**Finding the pressure that gives MgSnN2 (R3m) a target lattice parameter a**

The question is at which pressure the lattice parameter a of MgSnN2 (R3m) reaches 3.3483 Å, within 0.0040 Å. I approached it with WC calculations in Quantum ESPRESSO 7.5. Please keep in mind that only 0, 2.5, 5, 7.5 and 10 GPa can be computed. Intermediate settings are not accessible.

At 0 GPa, the calculation gives 3.4092 Å. Because pressure usually shortens the lattice parameters, and the current value is too high, the appropriate next step is 2.5 GPa. The run there gives 3.3877 Å. Linearly, the target would be reached at about 7.1 GPa. The nearest setting available is 7.5 GPa, and it yields 3.3499 Å. The result is within the tolerance, which ends the search after three runs.